Finding a crystal with the right Young's modulus among crystals that contain antimony

Which of 13 crystals that contain antimony has a Young's modulus of 234.50 GPa, within 6.00 GPa? We calculate the Young's modulus with PBEsol in VASP 6.6.1, one candidate at a time. The table below lists the volume per atom of each candidate, taken from earlier calculations.

| candidate | structure | volume per atom (Å³) |
|---|---|---|
| Ga3Sb2As | Imm2 | 26.5 |
| AlGaIn2Sb4 | Pmm2 | 31.7 |
| Nb3Sb | Pm-3n | 17.9 |
| In4SbAs3 | Pmm2 | 29.8 |
| Al5Sb4P | Imm2 | 27.3 |
| Al2SbP | Pmm2 | 24.5 |
| BaSrSbCl | P4/mmm | 35.7 |
| Al3Sb2P | I-4m2 | 26.1 |
| AlGa4Sb5 | R3m | 28.7 |
| In4Sb2AsP | R3m | 30.6 |
| Al6SbAs5 | P31m | 23.9 |
| Ta3NbRu4Sb4 | P-43m | 19.1 |
| Al5SbAs4 | R3m | 24.1 |

Earlier results tell us something helpful about crystals that contain antimony: those with a larger volume per atom mostly have a lower Young's modulus. We let this guide the search.

1. Our first calculation is for Ta3NbRu4Sb4, with a result of 198.58 GPa.
2. Since the value falls short, we look for a smaller volume per atom. Nb3Sb has 17.9 Å³, and its result is 234.05 GPa.

This lies within the tolerance, so the search ends with this crystal.